Finding a target formation energy among crystals of space group R3m

We look for a crystal with a formation energy of -1.43 eV/atom, within 0.06 eV/atom. There are 12 crystals of space group R3m to choose from. Each candidate is calculated on its own, with r2SCAN+D3(BJ)-ATM in the unnamed code. Earlier calculations provide one more number per candidate, the volume per atom. See the table.

| candidate | volume per atom (Å³) |
|---|---|
| Al2GaIn2P5 | 22.3 |
| Al2GaIn2As5 | 24.7 |
| Al2GaIn2N5 | 12.5 |
| Ga2TeSe | 27.7 |
| Al2InBAs4 | 21.8 |
| KLiNb2O6 | 12.7 |
| CdCu3SiSnO8 | 11.1 |
| Zn3CdSiSnO8 | 11.1 |
| Al2GaIn2Sb5 | 31.2 |
| RbBrO3 | 17.6 |
| Cd5Te4Se | 33.4 |
| ZnAlPS | 19.8 |

We use a trend from earlier results. In crystals of space group R3m, a larger volume per atom usually comes with a higher formation energy.

Candidate 1 is RbBrO3. We get a formation energy of -0.77 eV/atom. The result is too high, so we go to a smaller volume per atom. The next candidate is CdCu3SiSnO8 (volume per atom 11.1 Å³). We get -1.40 eV/atom. This is the crystal we were looking for.